At which share of Sr replaced by Ca does the lattice parameter c of SrSi2 (I4_1/amd) come to 13.495 Å, within 0.010 Å? We answer this with PET-OMAD-S runs in UPET. We can run the calculations only at 0, 25, 50, 75 and 100 %.

At 25 % the calculation returns 13.668 Å. Too high so far, and the direction is unclear from a single run. We add a run at 50 %: 13.587 Å.

From the last two runs a straight line gives roughly 78 %. We take 75 % as the nearest setting. Result: 13.532 Å. We fit a straight line to the last two runs, which hits the target near 92 %. The run at 100 %, closest to that, gives 13.490 Å. The value is close enough to 13.495 Å, so the search closes after four runs.